Search for the biaxial strain in the (110) plane at which MgZnO2 (P-4m2) reaches a given mean nearest-neighbour distance

At which biaxial strain in the (110) plane does the mean nearest-neighbour distance of MgZnO2 (P-4m2) reach 1.9822 Å, within 0.0005 Å? Calculations with PBE in Quantum ESPRESSO answer this. Calculations can be run at -2.4, -1.6, -0.8 and 0 % and at no other settings.

The first run, at 0 %, gives 1.9916 Å. The value is too high, and stretching a crystal usually moves its atoms apart. The next setting is therefore −1.6 %, with a result of 1.9855 Å. From a straight line through the last two results, the target lies near −2.47 %. At −2.4 %, the closest available setting, the result is 1.9824 Å. The tolerance is met, which completes the search after three runs.